The runs below search for the pressure that gives ZrTiS4 (P-3m1) a lattice parameter c of 11.2579 Å, allowing 0.0200 Å either way. They were done with MACE-MPA-0+D3(BJ) in MACE. The data set contains runs for 0, 0.5, 1, 1.5 and 2 GPa, and for no other settings.

Starting at 0 GPa, the calculation gives 11.5870 Å. The value so far is too high. Since pressure usually shortens the lattice parameters, the next run uses 0.5 GPa, which gives 11.4630 Å. Following a straight line through the two most recent runs, the target would be met at roughly 1.33 GPa. At 1.5 GPa, the nearest setting, the result is 11.2610 Å. Since this falls within the tolerance, the search is complete.